At which biaxial strain in the (001) plane does the mean nearest-neighbour distance of SrCaTa2O6 (Imm2) come to 2.0874 Å, within 0.0010 Å? Calculations with PBEsol in VASP 6.6.1 are used to answer this. No runs can be made at settings other than -3.6, -2.4, -1.2 and 0 %.

At 0 %, the first calculation gives 2.1121 Å.
The last result is too high. Given that stretching a crystal usually moves its atoms apart, the search moves to −1.2 %. This setting yields 2.1036 Å.
Fitting a straight line to the last two results puts the target near −3.5 %. The run is made at −3.6 %, the nearest available setting, giving 2.0871 Å.
The value falls inside the tolerance, which ends the search.